For Zn2CdSe2S (Cm), the strain along [100] under uniaxial stress is sought at which the mean nearest-neighbour distance comes to 2.4318 Å (within 0.0005 Å). The runs use Stillinger-Weber in LAMMPS. Runs are possible only at the following settings: -1, -0.5, 0, +0.5 and +1 %.

First run: 0 %, giving 2.4293 Å.

So far the value is too low, and stretching a crystal usually moves its atoms apart. Hence the next run uses +0.5 %. Result: 2.4315 Å.

The target 2.4318 Å is met within the tolerance, and the search ends.